**Setting the pressure to get the target Young's modulus for ZrCo2Si2 (I4/mmm)**

The question was what pressure brings the Young's modulus of ZrCo2Si2 (I4/mmm) to 318.17 GPa, give or take 4.00 GPa. I searched for the answer with PBEsol in VASP. I can't choose the setting freely. The runs can be done at 0, 5, 10, 15 and 20 GPa and at no other values.

At 10 GPa, the first result was 339.37 GPa.

The value was above the target. Since a single run doesn't show the direction, I made a second one at 20 GPa, which gave 378.34 GPa.

From a linear estimate based on the last two results, the target should lie near 4.6 GPa. I ran the closest available setting, 5 GPa, and got 318.25 GPa.

This is close enough to 318.17 GPa, and the search ended with that run.